Finding the thickness of a film with (110) faces that gives MoSiGe (I4mm) a target density of states near the Fermi level

At which thickness of a film with (110) faces does the density of states near the Fermi level of MoSiGe (I4mm) come to 0.73 states/eV per atom, within 0.01 states/eV per atom? We answer this with PBEsol calculations in CP2K. Runs are available at 4.6, 6.9, 9.2 and 11.5 Å and at no other setting.

A first calculation at 9.2 Å gives 0.53 states/eV per atom. This is too low, and one run does not show which way to go, so we try 11.5 Å next. It gives 0.51 states/eV per atom. The last change takes the value away from the target, so we calculate at 6.9 Å, on the other side, and get 0.69 states/eV per atom. Still short of the target, we push on in the same direction to 4.6 Å, which gives 0.73 states/eV per atom. This falls inside the tolerance, and no further run is needed.